To find the pressure at which the Poisson's ratio of ZnS (zinc blende) comes to 0.353 (within 0.004), I did a series of PBEsol calculations with Quantum ESPRESSO. Only 0, 2.5, 5, 7.5 and 10 GPa are available as settings for these runs.

I started at 0 GPa, which gave 0.311. Because the starting run was at the edge of the settings and fell short, the candidates narrowed to one side. Running 5 GPa gave 0.351. That was close enough, so the search ended after two runs.